This section identifies which of 11 crystals that contain barium has an elastic constant C12 of 12 GPa, within 2 GPa. The elastic constant C12 is calculated for one candidate at a time with SevenNet-0 in SevenNet. Earlier calculations give the mean nearest-neighbour distance of each candidate, as listed in the following table.

```
candidate   structure  mean nearest-neighbour distance (Å)
BaZn        CsCl type                                3.567
Ba3Zr2NbO9     P4/mmm                                2.270
Ba2RuSnO6      P4/mmm                                2.222
Ba3Sn2O7       I4/mmm                                2.266
BaGa5          P6/mmm                                2.880
BaCuOF         P4/nmm                                2.415
BaTiAl2O6      P4/mmm                                2.000
BaSr2Nb3O9     P4/mmm                                2.216
BaHf2PbO6      P4/mmm                                2.258
BaSrTiNbO6      F-43m                                2.188
BaCaZrTiO6       P4mm                                2.087
```

Earlier calculations on crystals that contain barium indicate that mean nearest-neighbour distance and elastic constant C12 mostly move in opposite directions: a larger mean nearest-neighbour distance usually accompanies a lower elastic constant C12. The candidates are chosen accordingly.

Calculated first, BaTiAl2O6 has an elastic constant C12 of 203 GPa. The value lies above the target. The search therefore moves to BaGa5, with a larger mean nearest-neighbour distance of 2.880 Å, and obtains 40 GPa. As the result exceeds the target, the next candidate has a larger mean nearest-neighbour distance. This is BaZn, at 3.567 Å, which gives 13 GPa. The result matches the target of 12 GPa within the tolerance, so this is the crystal that was looked for.